### Finding the isotropic strain that gives Ga2O3 (corundum) the wanted band gap

Calculations with the unnamed plane-wave code at the PBE level are employed to determine the isotropic strain at which the band gap of Ga2O3 (corundum) equals 2.63 eV within 0.05 eV. In practice this question can only be addressed at -3, -2.25, -1.5, -0.75 and 0 %, since these are the only settings at which runs are possible.

The first run, at 0 %, gives 2.40 eV. A value that is too low at the very end of the range leaves only the settings on one side to be tried, and the search accordingly moved to -1.5 %, where the result was 2.88 eV.

Drawing a straight line through the last two points suggests roughly -0.72 %, so the run is made at the nearest setting, -0.75 %, which yields 2.64 eV. Since this meets the target of 2.63 eV within the tolerance, the search ended here, having required three runs in all.